The aim of this search is to find the biaxial strain in the (10-10) plane at which the volume per atom of Pd4Se3S5 (R3) reaches 18.857 Å³, within 0.020 Å³. Each setting is checked by a calculation with PET-OMat-S in UPET. Runs are possible only at the following settings: 0, +1, +2 and +3 %.

The first run, at 0 %, gives 18.725 Å³. The value obtained so far is too low. Because stretching a crystal usually gives it more volume, the search moves to +2 %, which gives 19.007 Å³. The linear estimate from the last two runs is about +0.9 %. Taking the nearest available setting, +1 %, the calculation gives 18.845 Å³. With this, the target of 18.857 Å³ is met within the tolerance, and no further runs are needed.